The maximum zone-centre phonon frequency without LO shift of ZnCdCl4 (single layer) should come to 243.56 cm⁻¹, within 0.60 cm⁻¹. Runs with PBE in GPAW 26.7.0 search for the biaxial strain in its plane that gives it. Runs are possible only at 0, +0.5, +1 and +2 %.

Starting at +2 % gives 234.06 cm⁻¹.

The opening run took the outermost setting and fell short of the target. This leaves a single direction open. Moving to +1 % gives 239.36 cm⁻¹.

A straight line through the two latest runs hits the target at about +0.21 %. At 0 %, the nearest available setting, the result is 244.90 cm⁻¹.

The target lies between the results at 0 % and +1 %, so the next run is at +0.5 %, between them: 242.12 cm⁻¹.

The target of 243.56 cm⁻¹ falls between the results for 0 % and +0.5 %, and neither is close enough. The best available is 0 %, with 244.90 cm⁻¹. Interpolating linearly between the two gives about +0.24 %.

The table lists every run from this page in the order it was made.

| strain (%) | max. phonon at Γ, no LO shift (cm⁻¹) |
|---|---|
| 2 | 234.06 |
| 1 | 239.36 |
| 0 | 244.90 |
| 0.5 | 242.12 |